This search asks which biaxial strain in the (100) plane gives Si2GeSn3N8 (Pm) a mean nearest-neighbour distance of 1.8418 Å, within 0.0007 Å. The calculations are done with r2SCAN in VASP. Runs can be done at -0.75, 0, +0.75 and +1.5 %, but not at any setting in between or beyond.

We start at +1.5 % and get 1.8475 Å.

Physics helps here: stretching a crystal usually moves its atoms apart. As the current value is too high, we move to 0 %. The result is 1.8406 Å.

Since the results at 0 % and +1.5 % bracket the target, we try +0.75 %, which lies between them, and get 1.8440 Å.

No setting hits the target. The target of 1.8418 Å lies between the results for 0 % and +0.75 %, which are neighbouring settings, but neither is close enough. The nearest is 0 % with 1.8406 Å. A straight line between the two results reaches the target at about +0.26 %.